There are 11 films that contain mercury to choose from. The aim is an electron affinity of 4.441 eV, within 0.050 eV. Candidates are calculated one after the other with PBEsol in VASP 6.6.1.

The table below gives the band gap of each candidate, taken from earlier calculations.

```
candidate           crystal structure    film  band gap (eV)
CdHg2Se3(11-20)                  P3m1   6.5 Å          0.891
Hg4TeSeS2(010)                     Cm  10.8 Å          0.438
Hg2TeS(11-20)                     R3m   6.6 Å          0.764
ZnHg4Te5(11-20)                   R3m   9.1 Å          0.775
MgZnHgTe3(11-20)                 P3m1   6.7 Å          1.504
MgCdHgTe3(010)                   Imm2   6.9 Å          1.353
Zn3Hg2SeS4(11-20)                 R3m   7.9 Å          1.594
Zn2Hg3Te4Se(11-20)                R3m   4.4 Å          1.660
ZnCd2HgO4(11-20)                 P3m1   8.7 Å          0.593
KHgSe(001)                       C2/m   7.2 Å          0.919
MgHgO2(11-20)                    P3m1   6.7 Å          1.568
```

Among films that contain mercury, a larger band gap mostly goes with a smaller electron affinity. We use this to guide the search.

The starting candidate is MgCdHgTe3(010). The value obtained is 3.872 eV. The value is too low. A smaller band gap is called for, so CdHg2Se3(11-20) comes next (0.891 eV). The result is 4.486 eV. The result matches the target of 4.441 eV. This crystal is the one sought.